Which biaxial strain in the (001) plane brings the strain normal to the plane of CdAg2 (I4/mmm) to 1.0 %, within 0.2 %, was established by successive PBEsol calculations with VASP. Only the settings -1.5, -0.75, +0.75 and +1.5 % can be examined, as the runs are restricted to these values.

The search begins at +1.5 %, where the value is -1.9 %.

It is known that a crystal that is stretched in a plane usually gets thinner across it. As the result so far was too low, the search continued with -0.75 %, yielding 1.0 %. This lies within the tolerance, and the search ended there.